At which biaxial strain in the (0001) plane does GaInO3 (R3c) reach an in-plane stress of -5.42 GPa, within 1.00 GPa? We determine this by AM05 calculations with SIESTA 5.4.2. In this protocol, the allowed settings are fixed to -3, -1.5, +1.5 and +3 %. Intermediate settings cannot be run.

We start at -3 % and obtain -12.32 GPa. Known from physics: more stretching needs more tensile stress. With the current value too low, the search moves to +1.5 % and obtains 5.39 GPa. Drawing a straight line through the last two results, we expect the target near -1.2 %. The closest setting we can use is -1.5 %. It gives -5.83 GPa. Since this value is within the tolerance, we stop here, after three runs.